Screening crystals that contain calcium by band gap

Which of 12 crystals that contain calcium has a band gap of 2.697 eV, within 0.100 eV? We calculated the band gap for one candidate at a time with PBE in VASP 6.6.1.

Previous calculations provide the formation energy for every candidate, listed below.

| candidate | formation energy (eV/atom) |
|---|---|
| CaV2O6 (C2/m) | -2.64 |
| CaAl4PbSe8 (P422) | -1.00 |
| CaGaNi2Si (I4mm) | -0.54 |
| Ca2ZnO3 (Immm) | -2.37 |
| CaZnTe2 (R-3m) | -0.82 |
| Ca2LiOsO6 (Fm-3m) | -1.95 |
| Ca3LaSi8 (P-4m2) | -0.44 |
| Ca2ClF3 (R3m) | -3.52 |
| Ca2PbO4 (Pbam) | -2.16 |
| Ca3ZrSn2O9 (Cmmm) | -2.45 |
| CaMgHN (C2) | -0.67 |
| CaMg2AsN (C2/m) | -0.75 |

Going by earlier results for crystals that contain calcium, candidates with a higher formation energy should mostly have a smaller band gap, so the choice is made on that basis. The search starts with Ca2LiOsO6, giving 0.000 eV. The value is too low, so the next candidate, Ca2ClF3, has a lower formation energy (-3.52 eV/atom). It yields 5.926 eV. A straight line through the last two results puts the target at a formation energy of about -2.66 eV/atom. Of those left, CaV2O6 comes nearest (-2.64 eV/atom), and it gives 2.684 eV. So this is the one, and the search is complete after three runs.